Among 10 crystals that contain bismuth, which one has a maximum zone-centre phonon frequency without LO shift of 91.6 cm⁻¹, within 20.0 cm⁻¹? Calculations with SevenNet-0 in SevenNet check one candidate at a time.

We already have the volume per atom of each candidate from earlier calculations. They are listed below.

| candidate | volume per atom (Å³) |
|---|---|
| NiBiO3 (R-3c) | 11.40 |
| SrBi2Se6 (P-31m) | 32.74 |
| NbSi2BiO8 (I-4m2) | 11.96 |
| AlBi3O6 (Imm2) | 14.84 |
| BiSbO4 (P-4m2) | 13.35 |
| PtSnBi2O6 (R-3) | 14.31 |
| NaTi2BiO6 (I-42m) | 11.67 |
| CoSnBi2O6 (R3) | 13.90 |
| LaBi (rock salt) | 36.72 |
| AlGa2BiO6 (Cm) | 12.38 |

For crystals that contain bismuth, those with a larger volume per atom mostly have a lower maximum zone-centre phonon frequency without LO shift. This guides the choice. CoSnBi2O6 is calculated first. Its maximum zone-centre phonon frequency without LO shift is 594.4 cm⁻¹. The result is above the target. We pick a crystal with a larger volume per atom. This is SrBi2Se6, at 32.74 Å³. It gives 153.9 cm⁻¹. A straight line through the last two results puts the target at a volume per atom of about 35.40 Å³. Of those left, LaBi comes nearest, with 36.72 Å³. It gives 83.0 cm⁻¹. This crystal matches the target. The search ends.